# Screening crystals of space group I-4m2 for a target formation energy

Sought is the one among 11 crystals of space group I-4m2 whose formation energy equals -3.555 eV/atom within 0.100 eV/atom. Each candidate is calculated in turn with SCAN using VASP.

Listed below is the volume per atom for each candidate, as found in earlier calculations.

| candidate | volume per atom (Å³) |
|---|---|
| KAlF4 | 14.903 |
| In5Sb3As2 | 32.132 |
| Si5Ge | 20.410 |
| Si3Ge5Sn2 | 24.034 |
| KInF4 | 16.359 |
| Si4Ge5Sn | 22.644 |
| ZrTiO4 | 12.866 |
| Al2BAsP2 | 17.996 |
| Al2GaAsP2 | 21.110 |
| ZrHfSiGeO8 | 11.239 |
| KGaF4 | 15.346 |

In earlier results for crystals of space group I-4m2, those with a larger volume per atom were mostly the ones with a higher formation energy. This is used to pick the next candidate.

A first calculation, for KGaF4, yields a formation energy of -2.872 eV/atom.

Too high. Moving to a smaller volume per atom, the next choice is ZrTiO4 (12.866 Å³), which yields -3.567 eV/atom.

The target of -3.555 eV/atom is met within the tolerance by this crystal, and no further candidates are needed.